GaAlAs2 (Cm): setting the mean nearest-neighbour distance with the strain along [100] under uniaxial stress

The question here is at which strain along [100] under uniaxial stress the mean nearest-neighbour distance of GaAlAs2 (Cm) reaches 2.4583 Å, within 0.0006 Å. We answer it with PBEsol calculations in VASP. The available settings are limited to -1.5, -0.75, 0, +0.75 and +1.5 %.

The first calculation is done at 0 %. It comes out at 2.4552 Å. Our current value is too low, and stretching a crystal usually moves its atoms apart. The search therefore moves to +0.75 %, which gives 2.4570 Å.

A linear estimate from the last two runs points to about +1.29 %. The nearest setting we can use is +1.5 %, and it gives 2.4584 Å. This is close enough to the target, and no further runs are needed.